Choice of a crystal with a prescribed formation energy from crystals that contain lithium

The question here is which of 9 crystals that contain lithium has a formation energy of −1.76 eV/atom, within 0.02 eV/atom. I calculated the formation energy for one candidate at a time with PBEsol in SIESTA.

For each candidate, the volume per atom was already available from earlier calculations. These values are as follows.

| candidate | structure | volume per atom (Å³) |
|---|---|---|
| CaLi4CdSn2 | R-3m | 19.59 |
| Li3Au5 | P3m1 | 16.46 |
| Li8AlGaIn4As2 | C2/m | 17.44 |
| LiAg5Pb2 | Pm | 19.30 |
| LiAlAuPb | F-43m | 20.13 |
| Li8PbO6 | R-3 | 9.52 |
| NaLi3H4 | Pm-3m | 9.64 |
| LiPb | WC type | 23.33 |
| LiLaAg4Ge4 | P4mm | 20.54 |

In earlier results for crystals that contain lithium, those with a larger volume per atom mostly had a higher formation energy. I relied on this when choosing the next candidate. I began with Li8AlGaIn4As2, which gave −0.33 eV/atom. With the result too high, a smaller volume per atom was called for, and Li8PbO6 (9.52 Å³) came next, giving −1.76 eV/atom. That places the crystal within the tolerance, and the search among the candidates ended there.